We look for the strain along [001] under uniaxial stress that brings the volume per atom of RuO2 (rutile) to 10.573 Å³ within 0.004 Å³, calculating with GFN1-xTB in tblite. We can perform runs at -1, -0.5, 0, +0.5 and +1 %, but at no other settings.

Run 1 is made at -0.5 %. It gives 10.533 Å³. The present result is too low, and stretching a crystal usually gives it more volume. This points to +0.5 % as the next setting. There the value comes out at 10.575 Å³. With this the target of 10.573 Å³ is met within the tolerance, and the search is complete.